This search looks for the pressure at which the mean nearest-neighbour distance of SnSe2 (CdI2 type) equals 2.6818 Å, with a tolerance of 0.0009 Å. The calculations are done with LDA in CP2K 2026.2. No setting other than 0, 1, 2 and 4 GPa is available for a run.

A first calculation at 0 GPa yields 2.6998 Å.

So far the result is too high. It is known that pressure usually brings the atoms closer together. The search therefore moves to 2 GPa, which gives 2.6884 Å.

By a linear estimate from the two most recent runs, the target lies at about 3.2 GPa. At 4 GPa, the nearest available setting, the result is 2.6815 Å.

This meets the tolerance. The search is complete.